Problem: find the strain along [100] under uniaxial stress for which the uniaxial stress of V2PtP2Br2 (C2/m) equals -1.28 GPa within a tolerance of 0.30 GPa. Calculations use PBE in CP2K 2026.2. Consider only -2, -1, +1 and +2 %, since runs at any other setting are not possible here.

Start with +1 %. The result is 1.33 GPa. The current result is too high. It is known that more stretching needs more tensile stress. The search therefore moves to -1 %, which gives -1.35 GPa. The tolerance is satisfied, and the search is complete.